**Strain along [100] under uniaxial stress and the minimum direct gap of KNbO3 (P4mm)**

This section determines, by PBEsol calculations in VASP, the strain along [100] under uniaxial stress for which the minimum direct gap of KNbO3 (P4mm) is 2.45 eV, within 0.01 eV. The setting can take only the values -1, 0, +1 and +2 %, and no others are available for calculation.

A first calculation at 0 % gives a value of 2.41 eV.

With the value too low and the trend unknown, the next run is placed at −1 %, giving 2.44 eV.

As this is within the tolerance of the target value, no further runs were made. The search required two runs.